This search covers 11 crystals that contain magnesium. The goal is a formation energy of −2.38 eV/atom within 0.09 eV/atom, and we calculate candidates one at a time using MACE-MPA-0 in MACE 0.3.16.

Below is the volume per atom of each candidate, as found in earlier calculations.

| candidate | volume per atom (Å³) |
|---|---|
| Mg3Cd5SeS7 (P3m1) | 25.58 |
| Mg3Ge2O7 (Cmc2_1) | 9.87 |
| MgCuSn2H6 (Amm2) | 14.08 |
| Na4Mg2SeS3 (Fmm2) | 26.49 |
| MgZnBi4O12 (Pm) | 14.07 |
| Mg3AlGaO6 (R3m) | 11.27 |
| MgZn2P2 (P-3m1) | 17.90 |
| MgZn3Cd2O6 (Pm) | 11.61 |
| MgSO4 (Cmcm) | 11.48 |
| Mg2ZnO3 (I4/mmm) | 9.85 |
| MgAl2O4 (Imma) | 9.59 |

In earlier results for crystals that contain magnesium, the ones whose volume per atom is larger mostly have a formation energy that is higher, so the volume per atom is a useful guide here.

We start with MgZn2P2, which gives a formation energy of −0.37 eV/atom.

Being too high, this points towards a smaller volume per atom. The candidate MgAl2O4, with a volume per atom of 9.59 Å³, gives −3.08 eV/atom.

The linear estimate from the last two results is a volume per atom of about 11.74 Å³. We take MgZn3Cd2O6, at 11.61 Å³ the nearest one left, and get −1.50 eV/atom.

From a straight line through the last two results, the target lies at a volume per atom of about 10.48 Å³. The best match left is Mg3Ge2O7, with 9.87 Å³, and it gives −2.30 eV/atom.

With that, the crystal we were after is found, after four runs.